**Target elastic constant C11 within crystals that contain calcium**

Among 13 crystals that contain calcium, the search looks for an elastic constant C11 of 249.7 GPa, within 8.0 GPa. Each candidate is calculated in turn with PET-OMat-S in UPET 0.3.1.

For each candidate, the mean nearest-neighbour distance from earlier calculations is as follows.

```
candidate,mean nearest-neighbour distance (Å)
Ca3FeCu2O6 (P4/mmm),2.089
CaGeP2 (P3m1),2.423
CaCdPd2 (Heusler),2.937
Ba2Ca2HgPd3O8 (P4/mmm),2.190
Ca3SiN (Pm-3m),2.602
CaCdFe4O8 (R3m),2.019
CaZnCd2O4 (P3m1),2.141
Ca2PCl (R-3m),2.892
CaHfPd10 (P6/mmm),2.710
CaCuGeSe3 (P-6),2.569
CaMgFe4O8 (R3m),2.006
CaMg2 (P6_3/mmc),3.255
CaGe2 (R-3m),2.731
```

Earlier results show a pattern for crystals that contain calcium. Those with a larger mean nearest-neighbour distance mostly have a lower elastic constant C11, which guides the next pick.

The first candidate is Ca3SiN. Its elastic constant C11 comes out at 110.3 GPa. Too low, so next is CaMgFe4O8, with its smaller mean nearest-neighbour distance (2.006 Å). It comes out at 246.9 GPa. With this result the search is complete: this crystal meets 249.7 GPa.